Search over the biaxial strain in the (0001) plane for a target volume per atom of Zr3HfSe8 (P-3m1)

We searched for the biaxial strain in the (0001) plane that brought the volume per atom of Zr3HfSe8 (P-3m1) to 25.903 Å³, within 0.030 Å³, using r2SCAN+rVV10 calculations performed with the unnamed code. The grid of settings comprised 0, +0.5, +1 and +1.5 % only.

The search began at 0 %, where the value was 25.529 Å³. The run so far had given a value that was too low. The next setting, +0.5 %, was taken on the side indicated because stretching a crystal usually gives it more volume. It yielded 25.724 Å³. According to a linear estimate based on the last two runs, the target lay at about +0.96 %. The next run was therefore made at +1 %, giving 25.917 Å³. This lay close enough to the target of 25.903 Å³, and the search stopped after three runs.